Worked exercise: screening crystals that contain gallium for a given formation energy

The target was a formation energy of −0.35 eV/atom, with a tolerance of 0.06 eV/atom, and the candidates were 10 crystals that contain gallium. Each run used LDA in VASP 6.6.1 and covered a single candidate. The volume per atom of each candidate was already known from earlier calculations and is listed below.

```
candidate	structure	volume per atom (Å³)
MgAlGa3CdO8	R3m	10.5
Ga2BP3	Cc	16.4
YGaBiN3	P3m1	13.1
AlGa3In2Sb6	P3m1	29.9
GaGeSbSe4	I-4m2	22.8
Ga2SbAs	P-4m2	24.9
Ga6As5P	P3m1	21.7
Al5GaN6	P31m	10.4
Y3GaN4	R-3m	12.8
GaSi	NiAs type	17.3
```

Earlier data on crystals that contain gallium showed a larger volume per atom mostly paired with a higher formation energy. The next candidate was chosen with this in mind. We began with GaSi and obtained 0.29 eV/atom. Being too high, the result led to the choice of Y3GaN4, a crystal with a smaller volume per atom of 12.8 Å³, which yielded −1.60 eV/atom. From the last two results, a linear estimate gave a volume per atom of about 15.8 Å³. Of those not yet calculated, Ga2BP3 was nearest at 16.4 Å³. It gave −0.33 eV/atom. With the value inside the tolerance around the target of −0.35 eV/atom, this crystal was the answer, found after three runs.